The objective was an effective hole mass of 0.5 mₑ, within 0.1 mₑ, from one of 10 crystals of space group C2. Candidates were calculated one after another in Quantum ESPRESSO with PBE.

From earlier calculations, the band gap was available for every candidate:

| candidate | band gap (eV) |
|---|---|
| Si3SnO8 | 3.5 |
| Al4N3F3 | 2.9 |
| NaYC2O6 | 4.7 |
| YSc2Al2InN6 | 1.5 |
| ScGaSi2O7 | 4.0 |
| Li4AlGa2InO8 | 2.8 |
| SiGe3S8 | 1.6 |
| ZnGa4HgS8 | 1.6 |
| Al2Ga2As3N | 0.4 |
| Sc2TaNbO8 | 3.3 |

The candidates were ordered using a trend found in earlier results for crystals of space group C2: those with a larger band gap mostly had a larger effective hole mass.

1. Run one was done for Al4N3F3 and gave 2.0 mₑ.
2. Too high. The next candidate, YSc2Al2InN6, had a smaller band gap (1.5 eV) and gave 0.5 mₑ.

The requirement was met, and no further crystals were examined.